The aim is to find the biaxial strain in the (001) plane at which Si5GeN8 (Pm) has a minimum direct gap of 4.144 eV, within 0.010 eV. Each run is a PBE calculation in VASP 6.6.1. Runs are possible at -1.5, -0.75, 0, +0.75 and +1.5 % only.

The search begins at 0 %, which gives 4.075 eV.
The value is too low, and a single point gives no direction. A second run at +1.5 % gives 3.933 eV.
A straight line through the last two runs reaches the target at about -0.73 %. The nearest available setting is -0.75 %, which gives 4.120 eV.
The change was in the right direction but too small. A run further on, at -1.5 %, yields 4.144 eV.
This matches the target within tolerance. Four runs in total.